We want the biaxial strain in the plane normal to [001] that brings the shortest interatomic distance of CdS (wurtzite) to 2.57 Å, with a tolerance of 0.01 Å. To find it, we run calculations with PBE in the unnamed code at several settings. The available settings are limited to -2.85, -1.49, 0 and +4.86 %.

As a starting point we take +4.86 %, which gives 2.59 Å. The value so far is too high. Since stretching a crystal usually moves its atoms apart, the next setting should be 0 %. It gives 2.57 Å. That is close enough to the target of 2.57 Å, and we can stop.